We want to know at which strain along [0001] under uniaxial stress the transverse strain of Si5Pb (P3m1) comes to -0.700 %, allowing 0.070 % either way. MACE-MPA-0 calculations in MACE will tell us. You can only run the calculation at the following settings: -2.4, -1.2, +1.2 and +2.4 %.

Our first run is at -2.4 %. The result is 0.754 %. At this point the result is too high, and a crystal that is stretched in one direction usually shrinks across it. The search therefore continues with +1.2 %, which yields -0.374 %. A straight line through the last two runs reaches the target at about +2.2 %. The nearest available setting is +2.4 %, which gives -0.744 %. We are within the tolerance now, so the search stops here after three runs.